## Setting the electronic permittivity of ZrCl4 (P2/c) by biaxial strain in the (010) plane

We looked for the biaxial strain in the (010) plane that brings the electronic permittivity of ZrCl4 (P2/c) to 3.442 (tolerance 0.009), calculating with PBE+D3(BJ) in VASP. The settings open to us are limited to -2.4, -1.2, 0, +1.2 and +2.4 %.

Starting at +1.2 %, we obtain 3.322.

The value lies below the target, so a second point at 0 % was calculated to fix the direction. It gives 3.372.

A straight line through the last two runs reaches the target at about −1.7 %. The nearest available setting is −1.2 %, which gives 3.421.

That step went the right way but not far enough, so we moved on to −2.4 %, which gives 3.467.

The target of 3.442 is bracketed by −2.4 % and −1.2 %, which sit next to each other among the settings. Neither result is within the tolerance. −1.2 % is the nearer, at 3.421, and a straight line between the two reaches the target at about −1.7 %.

The full sequence of runs is set out below in the order in which they were made.

| strain (%) | electronic relative permittivity |
|---|---|
| 1.2 | 3.322 |
| 0 | 3.372 |
| −1.2 | 3.421 |
| −2.4 | 3.467 |